# The density of crystals that contain palladium and the search for a given value

Using revPBE in SIESTA, I calculated the density for one candidate at a time, to find which of 8 crystals that contain palladium reaches 9.9 g/cm³ within 0.2 g/cm³. The known values of mean atomic mass for the candidates are these:

| candidate | mean atomic mass (u) |
|---|---|
| AuPd3 (Cu3Au type) | 129.06 |
| PdPbF4 (I4/mcm) | 64.94 |
| Ni2PdPtSi4 (Pm) | 66.40 |
| CdPd (WC type) | 109.41 |
| Al2AgPd (Heusler) | 67.06 |
| Pd3Ir (Cu3Au type) | 127.87 |
| Pd3Sn (Cu3Au type) | 109.49 |
| Ni3PdGe4 (Pm) | 71.63 |

The search was guided by a trend seen in earlier results for crystals that contain palladium, namely that a higher mean atomic mass mostly comes with a higher density. The search began with PdPbF4, which gave 6.3 g/cm³. That is too low, so I took a crystal with a higher mean atomic mass next: CdPd, with a mean atomic mass of 109.41 u. It gave 9.9 g/cm³. That result identifies the crystal I was looking for, and no further candidates were examined.